Which of 9 crystals of space group Pm has a bulk modulus of 23.79 GPa, within 2.00 GPa? The bulk modulus is calculated with PET-MAD-S 1.6+D3(BJ) in UPET 0.3.1, one candidate at a time. Earlier calculations provide the mean nearest-neighbour distance of all candidates. They are listed here.

| candidate | mean nearest-neighbour distance (Å) |
|---|---|
| Sb4Te2SeS3 | 2.6746 |
| Ga4AsP3 | 2.3583 |
| MgCd7Te2Se2S4 | 2.5725 |
| In4AsP3 | 2.5532 |
| Mo4Te2Se3S3 | 2.4869 |
| Al4AsP3 | 2.3715 |
| La2Br5Cl | 3.0490 |
| NbReMo2S8 | 2.4009 |
| ZrHf3Se3S5 | 2.5736 |

The choice among crystals of space group Pm is guided by earlier results. Within crystals of space group Pm, a larger mean nearest-neighbour distance mostly comes with a lower bulk modulus.

Mo4Te2Se3S3 comes first and gives a bulk modulus of 44.52 GPa. The result exceeds the target. Sb4Te2SeS3, whose mean nearest-neighbour distance is larger at 2.6746 Å, follows and gives 22.95 GPa. This is the crystal sought. The search took two runs.